On the pressure needed for a given lattice parameter a in Ru3Mo2 (P-3m1)

Calculations with r2SCAN in VASP are used to find at which pressure the lattice parameter a of Ru3Mo2 (P-3m1) comes to 2.702 Å, within 0.001 Å. Runs could be performed at 0, 2.5, 5 and 10 GPa and at no other settings.

To begin with, a run at 0 GPa gives 2.730 Å. The value so far was too high. Since pressure usually shortens the lattice parameters, the next run moved to 2.5 GPa, which gave 2.723 Å. The last two runs, joined by a straight line, point to about 10.0 GPa. The closest available setting, 10 GPa, gives 2.703 Å. Since this is within the tolerance of the target value, the search was complete after three runs.

The runs described above are collected in the table below, in the order in which they were carried out.

| pressure (GPa) | a (Å) |
|---|---|
| 0 | 2.730 |
| 2.5 | 2.723 |
| 10 | 2.703 |